A search among crystals that contain lutetium for a given band gap

We look among 10 crystals that contain lutetium for one with a band gap of 1.736 eV, within 0.200 eV. The band gap is calculated for one candidate at a time, with PBE0 in VASP. The crystal structures were relaxed with r2SCAN beforehand. The known mean atomic masses of the candidates are as follows.

| candidate | structure | mean atomic mass (u) |
|---|---|---|
| LuVO4 | I4_1/amd | 48.3 |
| LuScC3N6 | Cm | 30.9 |
| LuYO3 | Pnma | 62.4 |
| Lu3GaO6 | R3 | 69.1 |
| LuVS4 | I4_1/amd | 59.0 |
| Lu2ScInN4 | I-4m2 | 70.7 |
| La4LuSc3O12 | P-1 | 52.9 |
| Lu2H2C | I-4m2 | 72.8 |
| LuVSe4 | I4_1/amd | 90.3 |
| Lu4Ti3O12 | R-3 | 54.5 |

The choice follows a trend from earlier results for crystals that contain lutetium: where the mean atomic mass is higher, the band gap is mostly smaller.

For LuVS4, the first candidate, the band gap is 2.115 eV. Since the value is too high, we try LuYO3. Its mean atomic mass of 62.4 u is higher. The result is 6.815 eV. For LuYO3, the value went the wrong way. The mean atomic mass alone does not decide the result. We continue. Since the value is too high, we try LuVSe4. Its mean atomic mass of 90.3 u is higher. The result is 1.672 eV. This crystal matches the target of 1.736 eV. No further candidates are needed.